**The birefringence of GaP (zinc blende) as a function of strain along [001] under uniaxial stress**

Using PBEsol in the unnamed plane-wave code, we look for the strain along [001] under uniaxial stress at which GaP (zinc blende) reaches a birefringence of -0.033, allowing a deviation of 0.003. We cannot choose the setting freely, because runs are possible only at -1.6, -0.8, 0, +0.8 and +1.6 %.

Our first run is at 0 %. It gives 0.000.

This value lies above the target. One run alone does not tell us in which direction to go, so we try -0.8 % next and obtain -0.017.

From a straight line through the two latest points, the target should lie near -1.55 %. The closest setting available, -1.6 %, yields -0.031.

With this value inside the tolerance, the search is complete after three runs.

The runs described above are listed in the next table in the order in which they were made.

```
strain (%)	birefringence, extraordinary less ordinary index
0	0.000
-0.8	-0.017
-1.6	-0.031
```